# Finding the pressure that gives LiLaTi2O6 (I-42m) a chosen density

Runs with r2SCAN in VASP are used to find the pressure that brings the density of LiLaTi2O6 (I-42m) to 4.955 g/cm³, within 0.010 g/cm³. The choice is limited to 0, 3, 6 and 9 GPa, since runs are possible only there.

A first run at 9 GPa yields 5.202 g/cm³. 6 GPa comes next and gives 5.123 g/cm³. It was chosen because the value so far is too high and pressure raises the density. By a straight line through the last two points the target lies at about -0.4 GPa. The run at 0 GPa, nearest to it, gives 4.958 g/cm³. That is close enough to 4.955 g/cm³. The search needed three runs in all.